Setting the band gap of SiGe (P-6m2) by varying the biaxial strain in the (10-10) plane

Calculations with r2SCAN in GPAW are used to find the biaxial strain in the (10-10) plane at which the band gap of SiGe (P-6m2) equals 0.46 eV within 0.01 eV. Runs are restricted to -1.5, -1, -0.5 and 0 %, and the search is confined to these settings.

The search begins at 0 %, with a result of 0.55 eV. The search began at the limit of the available settings, and the result there was too high. With only one direction left open, the next run took -0.5 % and returned 0.53 eV. Right direction, too small a step. The next run, at -1 %, gives 0.46 eV. That result is within the tolerance, and the search stops after three runs.